# The band gap of crystals that contain yttrium and the search for a target value

I wanted to find out which of 11 crystals that contain yttrium had a band gap of 6.12 eV, within 0.20 eV. The candidates were calculated one at a time with PBE0@PBE in GPAW. For the geometry, structures that had previously been relaxed with PBE were used.

Before the search began, the mean atomic mass of each candidate was known. It is given below.

| candidate | mean atomic mass (u) |
|---|---|
| Y5Al3O12 (P-1) | 35.9 |
| LiYZr2O6 (Amm2) | 37.4 |
| Y4AlInN6 (Pmmn) | 48.5 |
| Y4MgZnSe8 (F-43m) | 76.9 |
| YGa2BiO6 (R3) | 53.3 |
| Y2GaN3 (P3m1) | 48.3 |
| BaCaYNbO6 (F-43m) | 45.5 |
| LuYAl2O6 (I-42m) | 41.4 |
| YTeF (P4/nmm) | 78.5 |
| NaYO2 (R-3m) | 36.0 |
| LaY5Nb2O14 (C2/m) | 45.1 |

The choice was guided by earlier results for crystals that contain yttrium, in which a higher mean atomic mass was mostly found together with a smaller band gap. The first candidate was Y4AlInN6, with a calculated band gap of 2.75 eV. To bring the value up, a candidate with a lower mean atomic mass was needed. The choice was NaYO2, at 36.0 u, and its result was 6.60 eV. A linear estimate from the last two results placed the target at a mean atomic mass of about 37.6 u. The nearest candidate left was LiYZr2O6 (37.4 u), which gave 5.74 eV. In total, three runs were made. Judging from the results and the rule used for the search, the mean atomic mass of the wanted crystal was expected to lie between 36.0 u and 37.4 u. None of the remaining candidates had a mean atomic mass in this range, so the search ended there. The closest value had been 5.74 eV, obtained for LiYZr2O6.